A search over number of layers for a chosen electron affinity of ZrSe2 (CdI2 type)

For ZrSe2 (CdI2 type), the question was at which number of layers its electron affinity would equal 5.335 eV, to within 0.006 eV. Runs with PBEsol in SIESTA 5.4.2 were made to answer it. The crystal structures had been relaxed with PBE+D3(BJ) before these calculations were made. Only the settings 1, 2, 3 and 4 layers were available for the runs.

At 3 layers, the first run gave 5.313 eV. The value lay below the target, but one run did not indicate the direction of change. A second run at 4 layers gave 5.333 eV. The search was therefore finished, having reached 5.335 eV within the tolerance.